The task: find one of 10 crystals that contain platinum whose maximum zone-centre phonon frequency without LO shift is 232.07 cm⁻¹, within 8.00 cm⁻¹. We calculate candidates one by one with PET-OMat-S in UPET. The table gives the known mean atomic mass of each candidate.

| candidate | structure | mean atomic mass (u) |
|---|---|---|
| AgPtW6 | Pm-3 | 175.75 |
| Co2Pt2Si3Ge | Pm | 83.11 |
| GaCuPt | half-Heusler | 109.45 |
| Mn2PtRuP2 | Pmn2_1 | 78.00 |
| Fe3CoNi4Pt4 | Pmm2 | 103.46 |
| AgPt7 | Fm-3m | 184.18 |
| Al5Co2Pt3 | C2/m | 83.80 |
| VCoPt2Si4 | Pm | 76.55 |
| Fe3Cu4Pd3Pt2 | P2/m | 94.26 |
| LaPt2Si | R-3m | 139.29 |

Earlier results for crystals that contain platinum show that those with a higher mean atomic mass mostly have a lower maximum zone-centre phonon frequency without LO shift. We use this to guide the choice.

1. Mn2PtRuP2 goes first. It gives 440.83 cm⁻¹.
2. Too high. AgPtW6 has a higher mean atomic mass, 175.75 u. Its result is 227.08 cm⁻¹.

This is within the tolerance of the target, and the search stops after two runs.